## Which biaxial strain in the (001) plane sets the volume per atom of Ga4Sb2AsP (Cm) to a given value

Target: volume per atom of Ga4Sb2AsP (Cm) equal to 26.40 Å³ within 0.05 Å³, varying biaxial strain in the (001) plane. Method PW91, code VASP 6.6.1. There are no runs outside -1.6, -0.8, 0, +0.8 and +1.6 %, so intermediate settings cannot be checked.

Starting at 0 % gives 25.88 Å³. The value so far is too low. Since stretching a crystal usually gives it more volume, the next setting to try is +1.6 %, which gives 26.42 Å³. This meets the target within the tolerance. Total: two runs. If exactly 26.40 Å³ is wanted, interpolating the runs gives roughly +1.541 %.